The mean nearest-neighbour distance of Ge2SnSe3 (P-3m1) is to be brought to 2.881 Å (tolerance 0.001 Å) by varying the biaxial strain in the (0001) plane. Each run uses PBE in VASP. Settings that can be run are limited to -0.5, 0, +0.5 and +1 %.

The first calculation, at 0 %, yields 2.876 Å. So far the value is too low. The next run uses +0.5 %, chosen because stretching a crystal usually moves its atoms apart. It gives 2.882 Å. That meets the target 2.881 Å within tolerance. Search stopped after two runs.